Among 13 crystals that contain oxygen, the aim is to find a crystal with a band gap of 1.12 eV, within 0.20 eV. The calculations use PBEsol+D3 in GPAW 26.7.0 and treat one candidate at a time. Before these calculations, the structures were relaxed with PBE.

The following table lists the candidates and their mean atomic masses, which are already known.

| candidate | structure | mean atomic mass (u) |
|---|---|---|
| SiO2 | P6_222 | 20 |
| BaNa2MgP2O8 | P-3 | 28 |
| SnSiO4 | Cmmm | 35 |
| Ga3InO6 | Cm | 42 |
| Si2As2O | Cmc2_1 | 44 |
| LiAlSiGeO6 | C2 | 23 |
| NaInO2 | P4mm | 42 |
| LuAl2BiO6 | R3 | 53 |
| MgZnO2 | Cmmm | 30 |
| SiGeO4 | P2_1/c | 27 |
| GaSbO4 | P3_121 | 43 |
| Mg2Al3GaO8 | C2/m | 23 |
| Ge3SnO8 | Cmmm | 39 |

Since earlier results for crystals that contain oxygen show that those with a higher mean atomic mass mostly have a smaller band gap, the mean atomic mass of each candidate offered a guide to where its band gap would lie.

The first result is that of Mg2Al3GaO8: 3.69 eV.

The result is too high. Turning to a higher mean atomic mass, the next candidate is Ga3InO6 (42 u), which gives 1.59 eV.

The last two results, joined by a straight line, point to a mean atomic mass of about 46 u. Running Si2As2O (44 u), the nearest remaining, gives 1.25 eV.

This matches the target of 1.12 eV, so the search stops with this crystal.